Band gap of SnC3 (P-4m2) as a function of strain along [001] under uniaxial stress

Search for the strain along [001] under uniaxial stress that brings the band gap of SnC3 (P-4m2) to 0.426 eV, within 0.010 eV. The values are calculated with PBE in GPAW. The set of possible settings is fixed. It consists of -1.6, -0.8, 0 and +0.8 %.

The first run is at 0 %. It gives 0.254 eV.

Too low. A single run cannot tell which way to go. The next run is at −0.8 %: 0.348 eV.

By a linear estimate the target lies near −1.46 %. The nearest setting available is −1.6 %. Result: 0.427 eV.

The tolerance is met. The search stops here.